## Picking one of the calcium-doped crystals by its change in volume per atom

We search 9 calcium-doped crystals for one with a change in volume per atom of −1.74 %, give or take 0.10 %, running r2SCAN in VASP for one candidate at a time. The distances to the site's neighbours of the candidates come from earlier calculations and are listed below.

| candidate | crystal structure | defect | mean distance to neighbours (Å) |
|---|---|---|---|
| SrCl2 | fluorite | Ca-doped, cell of 48 atoms | 2.95 |
| LaBC | I4mm | Ca-doped, cell of 24 atoms | 2.92 |
| YAsO4 | I4_1/a | Ca-doped, cell of 24 atoms | 2.42 |
| CdSe | wurtzite | Ca-doped, cell of 36 atoms | 2.81 |
| MgCdC2O6 | R-3 | Ca-doped, cell of 40 atoms | 2.28 |
| NaMo3Se3 | P6_3/m | Ca-doped, cell of 28 atoms | 3.35 |
| BaPtSi3 | I4mm | Ca-doped, cell of 25 atoms | 3.31 |
| La2YAlO6 | R-3 | Ca-doped, cell of 40 atoms | 2.27 |
| LaY2Sc3O9 | Cm | Ca-doped, cell of 30 atoms | 2.46 |

Earlier results for calcium-doped crystals show that those with a larger distance to the site's neighbours mostly have a smaller change in volume per atom. This guides the choice of candidates.

We begin the search at Ca-doped CdSe, which yields 1.15 %. We need a lower value and turn to Ca-doped NaMo3Se3, with a larger distance to the site's neighbours of 3.35 Å. It returns −1.71 %. That settles it. This crystal is the one sought, found after two runs.